Finding the strain along [010] under uniaxial stress that gives Sc4AlInN6 (C2/m) a chosen volume per atom

The aim is to find the strain along [010] under uniaxial stress at which Sc4AlInN6 (C2/m) has a volume per atom of 10.95 Å³, within 0.01 Å³. Each run is a PBEsol calculation in VASP 6.6.1. A run can be set up at -1, -0.5, 0, +0.5 and +1 %, but not at any other setting.

A first run at 0 % gives 10.98 Å³.

So far the result is too high. It is known that stretching a crystal usually gives it more volume. This points to -0.5 % as the next setting, which gives 10.95 Å³.

That lies within the tolerance around the target of 10.95 Å³. The search stops here.